## A wanted maximum zone-centre phonon frequency without LO shift for GaIn3P4 (P-43m) by adjusting the strain along [110] under uniaxial stress

Sought: the strain along [110] under uniaxial stress that brings the maximum zone-centre phonon frequency without LO shift of GaIn3P4 (P-43m) to 323.6 cm⁻¹, within 0.6 cm⁻¹. Each run uses PBE in VASP. The choice is limited to -3, -2, -1 and 0 %, since calculations are possible at these settings and at no others.

The search begins at −2 %, with a result of 322.2 cm⁻¹.

That lies below the target. To find the direction, a second run is made at −1 %, and it gives 319.4 cm⁻¹.

The result moved off, so −3 % is tried on the other side, giving 325.4 cm⁻¹.

Between the adjacent settings −3 % and −2 % the result crosses 323.6 cm⁻¹, but neither lands within the tolerance, so no available setting fits. The nearest result is 322.2 cm⁻¹, from −2 %. A straight line through both results meets the target at roughly −2.4 %.